Which of 9 crystals that contain indium has a minimum direct gap of 0.702 eV, within 0.060 eV? The minimum direct gap is calculated with r2SCAN+D3(BJ)-ATM in the unnamed plane-wave code, one candidate at a time.

The candidates and their volumes per atom, as obtained in earlier calculations:

| candidate | volume per atom (Å³) |
|---|---|
| GaIn3Sb2AsP (Pm) | 28.99 |
| GaIn3As3P (Amm2) | 26.02 |
| GaInS2 (R3m) | 23.97 |
| Al3InN4 (P3m1) | 11.55 |
| In3AsP2 (Imm2) | 26.34 |
| InCuTe2 (P-4m2) | 29.93 |
| Al2InSb3 (Cm) | 30.87 |
| InP (zinc blende) | 25.48 |
| GaInS3 (Cmc2_1) | 22.42 |

In earlier results for crystals that contain indium, volumes per atom and minimum direct gaps mostly move in opposite directions: a larger volume per atom, a smaller minimum direct gap. The selection follows this trend.

InP comes first and gives 1.092 eV.

The value exceeds the target, so the next candidate has a larger volume per atom. GaIn3Sb2AsP, at 28.99 Å³, gives 0.196 eV.

The linear estimate is a volume per atom of about 27.01 Å³. Of the remaining candidates, In3AsP2 comes closest with 26.34 Å³, and it gives 0.741 eV.

It meets the target 0.702 eV, and the search ends with this crystal.